This section looks for one among 13 crystals that contain zinc with a formation energy of -1.2252 eV/atom, within 0.0800 eV/atom. Candidates are calculated one at a time with SevenNet-l3i5 in SevenNet.

The following table collects known values. It lists the volume per atom of each candidate, as found in earlier calculations.

```
candidate,volume per atom (Å³)
ZnAu (CsCl type),16.27
Zn5Cd3O8 (Pm),14.03
LaZn2Al2 (P-3m1),22.53
TaNb3Zn2Ge4Sb2 (I4mm),18.48
ZnSe (wurtzite),23.72
HfZn2SiO6 (R3),10.54
Zn2GePbO6 (R3),11.47
ZnCd4O5 (R-3m),12.97
Mg2ZnCd3Te6 (P31m),34.70
HfZn2SnO6 (R3),11.82
MgZn4O5 (R-3m),10.08
Mg2ZnCdO4 (P4mm),11.05
MgZn7O8 (Cm),12.39
```

Earlier work on crystals that contain zinc gives a rule. A larger volume per atom mostly means a higher formation energy. The search follows this rule.

First, HfZn2SnO6 is calculated. The result is -2.0809 eV/atom. The result is too low. The next candidate is TaNb3Zn2Ge4Sb2, with a larger volume per atom of 18.48 Å³. It gives -0.1111 eV/atom. A linear estimate from the last two results places the target near a volume per atom of 14.71 Å³. The closest remaining candidate is Zn5Cd3O8 (14.03 Å³). It gives -1.2308 eV/atom. That matches the target. No further crystal needs to be checked.